The volume per atom of YScIn2N4 (Pmm2) is to be brought to 13.05 Å³, within 0.01 Å³, by varying the strain along [100] under uniaxial stress. Each run is a PBE calculation in VASP. Only the settings -0.8, 0, +0.8 and +1.6 % are available for runs.

At +1.6 % the first run gives 13.22 Å³. 0 % is chosen next, because the value is too high and stretching a crystal usually gives it more volume. It gives 13.11 Å³.

A linear estimate from the last two runs gives about -0.87 %. The next run uses the nearest setting, -0.8 %, and gives 13.05 Å³. At -0.8 % the value is 13.05 Å³, which meets the target of 13.05 Å³. The search took three runs.